Among 15 crystals that contain sodium, we are looking for one whose band gap is 0.9 eV, to within 0.2 eV. Each candidate is calculated in turn with HSE06 in VASP 6.6.1. The atomic positions and cell shapes were relaxed in advance, using PBEsol. Here is the mean atomic mass of each candidate, known before the search begins.

```
candidate          structure  mean atomic mass (u)
Na4SiO4                  P-1                 20.45
NaAgO           half-Heusler                 48.95
NaSnP                 P6_3mc                 57.56
NaRhO2                  R-3m                 39.47
NaNbO3      cubic perovskite                 32.78
NaAuF4                I4/mcm                 49.33
Na4SeS                  Pmmn                 33.83
NaLiV2O6                C2/c                 22.78
NaBO2                 P2_1/c                 16.45
Na2CdSnSe4              C2/m                 74.12
NaLi7Se4               P-43m                 32.29
NaAgSe                P4/nmm                 69.94
NaInO2                  R-3m                 42.45
NaSbSeO                  R3m                 59.93
Cs2NaInF6              Fm-3m                 51.76
```

Earlier results show that, for crystals that contain sodium, the band gap is mostly smaller where the mean atomic mass is higher. This is the rule we use to pick candidates.

First up is Na4SeS. Its band gap is 3.2 eV. Too high. The next candidate should have a higher mean atomic mass, so we pick Cs2NaInF6, with 51.76 u, and get 7.8 eV. With Cs2NaInF6 we ended up further from the target, contrary to the rule of thumb. Clearly mean atomic mass does not decide everything, and we continue. We are too high, which points to a crystal with a higher mean atomic mass. With 74.12 u, Na2CdSnSe4 fits, and it gives 0.9 eV. That does it: Na2CdSnSe4 gives 0.9 eV, close enough to 0.9 eV, and we needed three runs.